Which of 14 crystals that contain scandium has an effective electron mass of 0.724 mₑ, within 0.040 mₑ? Candidates are calculated one after another with PBE, run in SIESTA. Known band gap of the candidates, from previous calculations:

```
candidate           band gap (eV)
ScBiN2 (C2/m)               0.415
CaSc2CO2 (I4/mmm)           0.645
ScNbO4 (Cmmm)               1.964
Y2ScInN4 (R3m)              0.846
Sc2GaH9 (P-3m1)             1.970
LiScAg2Cl6 (Fm-3m)          1.767
LaSc2BiO6 (R32)             1.812
ScGaIn2O6 (P-6m2)           1.623
ScInSi2O7 (C2/m)            3.201
ScAlIn2O6 (R3)              2.256
Sc2ZrSiO7 (Cmc2_1)          2.240
Y2Sc2AlN5 (C2/m)            0.303
ScGaP2O8 (P-4)              4.837
ScAl2Ga2N5 (P1)             1.852
```

The choice was guided by earlier results for crystals that contain scandium: where the band gap is larger, the effective electron mass is mostly larger as well.

The first candidate is Y2ScInN4, with an effective electron mass of 0.373 mₑ. The value lies below the target. A larger band gap is therefore sought, and ScGaIn2O6, at 1.623 eV, gives 0.226 mₑ. Against the rule of thumb, ScGaIn2O6 moved the result away from the target. Clearly the band gap is not the only factor, and the search goes on. To bring the result up, ScAlIn2O6 is calculated next, with a larger band gap of 2.256 eV. It gives 0.311 mₑ. To bring the result up, ScInSi2O7 is calculated next, with a larger band gap of 3.201 eV. It gives 0.488 mₑ. Linear estimate: a band gap of about 4.461 eV. Nearest remaining candidate: ScGaP2O8, at 4.837 eV. Result: 0.746 mₑ. With this, a crystal matching the target of 0.724 mₑ is identified. The search ends here.